I am looking for a crystal among 10 crystals that contain germanium whose band gap is 3.047 eV, within 0.100 eV. Each candidate is calculated in turn with PBE in GPAW. The structures used here come from earlier relaxations with r2SCAN. The mean atomic mass of each candidate is already known and is listed below.

| candidate | structure | mean atomic mass (u) |
|---|---|---|
| SiGe2SnO8 | C2 | 35 |
| Ge4SnPb3 | I-42m | 129 |
| Si3Ge3N8 | Cc | 30 |
| Sc2GeTe3Se | Imm2 | 89 |
| MgZnGe2O6 | Cm | 33 |
| ZrTiSiGe | Pm | 60 |
| Ta2W2Si7Ge | Pm | 83 |
| Ta4Si7Ge | Imm2 | 83 |
| Hf2GeSnO8 | Immm | 56 |
| Si5Ge6Sn | P3m1 | 58 |

Among crystals that contain germanium, the mean atomic mass and the band gap have mostly moved in opposite directions in earlier results: where the mean atomic mass is higher, the band gap is usually smaller. The search uses this as a guide.

The first candidate is Sc2GeTe3Se, and its band gap comes out as 0.239 eV.

Too low, so I pick Si3Ge3N8, whose mean atomic mass is lower at 30 u. Its result is 3.505 eV.

The last two results, on a straight line, call for a mean atomic mass near 38 u. SiGe2SnO8 comes closest with 35 u and gives 3.043 eV.

This is the crystal that was looked for, so the search ends here.